## The band gap of crystals that contain gallium and the search for a target value

Which of 8 crystals that contain gallium has a band gap of 0.66 eV, within 0.04 eV? The band gap is calculated with PBEsol+D3(BJ) in SIESTA, one candidate at a time.

Each candidate's volume per atom is known from earlier calculations and appears in the following table.

| candidate | structure | volume per atom (Å³) |
|---|---|---|
| Al2GaP3 | Imm2 | 20.1 |
| AlGa3P4 | P-43m | 20.0 |
| Al2GaSb2As | P3m1 | 26.5 |
| AlGaIn4As5P | Cm | 25.4 |
| GaS | R3m | 20.5 |
| AlGaInN3 | Cm | 12.3 |
| GaIn3P4 | R3m | 23.8 |
| GaInS3 | R-3 | 19.8 |

Among crystals that contain gallium, a larger volume per atom mostly goes with a smaller band gap, according to earlier results. The choice of candidate follows this. The search starts with AlGaIn4As5P, which gives 0.34 eV. Since the value is too low, GaIn3P4 follows, with its smaller volume per atom of 23.8 Å³. The result is 0.65 eV. This crystal is the one that was looked for, so the search ends here.